Finding a crystal with a set minimum direct gap among crystals of two elements

Among 9 crystals of two elements, we looked for a minimum direct gap of 3.44 eV to within 0.10 eV, calculating one candidate at a time with revTPSS in VASP 6.6.1. Earlier calculations had given the formation energy for every candidate, as shown in the following table.

| candidate | structure | formation energy (eV/atom) |
|---|---|---|
| AlSb | zinc blende | -0.09 |
| Si3N4 | Fd-3m | -1.09 |
| PbTe | rock salt | -0.39 |
| OsP2 | Pnnm | -0.50 |
| CdF2 | fluorite | -2.15 |
| Sn3N4 | Fd-3m | 0.04 |
| CaF2 | fluorite | -3.93 |
| Ge3N4 | Fd-3m | 0.00 |
| Cu3P | ReO3 type | 0.51 |

The choice followed earlier results for crystals of two elements, in which a higher formation energy was mostly accompanied by a smaller minimum direct gap. For Sn3N4, the first candidate, the result was 0.41 eV. Since the result was too low, we chose CdF2, with a lower formation energy (-2.15 eV/atom). Its result was 3.66 eV. Too high. The next candidate, Si3N4, had a higher formation energy of -1.09 eV/atom and came out at 3.41 eV. That matched the target of 3.44 eV, and no further crystals were checked.